For LiNbO3 (R3c), the uniaxial strain along x is sought at which the shortest interatomic distance comes to 1.877 Å, with a tolerance of 0.001 Å. The runs are PBE calculations performed in the unnamed plane-wave code. Runs can be performed at 0, +0.75, +1.5, +2.25 and +3 % and at no other settings.

At 0 %, the first calculation yields 1.884 Å. The search began at an extreme of the available settings. The value obtained there was too high, which leaves only settings on one side. Of these, +0.75 % is taken next and gives 1.882 Å. The last step was in the correct direction but too small. A further step to +1.5 % yields 1.880 Å. The last step went in the right direction but not far enough. The next run, at +3 %, further along, gives 1.875 Å. Linear estimation from the last two results places the target near +2.40 %. The closest setting available is +2.25 %, where the value is 1.877 Å. This value meets the target of 1.877 Å within the tolerance, and no further run is needed.